## Biaxial strain in the (010) plane as a means of adjusting the mean nearest-neighbour distance of Co2PdPtO4 (P2/m)

The question was at which biaxial strain in the (010) plane the mean nearest-neighbour distance of Co2PdPtO4 (P2/m) comes to 1.9261 Å, within 0.0010 Å. We answered it with PET-MAD-S 1.6 calculations in UPET 0.3.1. Runs can be performed at 0, +0.75, +1.5 and +2.25 %, and at no other setting.

The starting point was 0 %, which gave 1.9183 Å.

So far the result is too low. It is known that stretching a crystal usually moves its atoms apart. The search therefore moves to +0.75 %. There the value is 1.9254 Å.

This meets the tolerance. In total, the search required two runs.